To pin down the biaxial strain in the (001) plane at which MgCuSb (half-Heusler) had a volume per atom of 20.262 Å³, within 0.030 Å³, a series of AM05 runs was made in SIESTA 5.4.2. Only a fixed set of settings was available for the simulations: -1.5, -0.75, 0, +0.75 and +1.5 %.

The search began at 0 %, which gave 19.932 Å³. With the current value too low, the search drew on a basic fact: stretching a crystal usually gives it more volume. Following it, the next run was made at +1.5 % and gave 20.282 Å³. That was close enough to 20.262 Å³, and the search ended after two runs.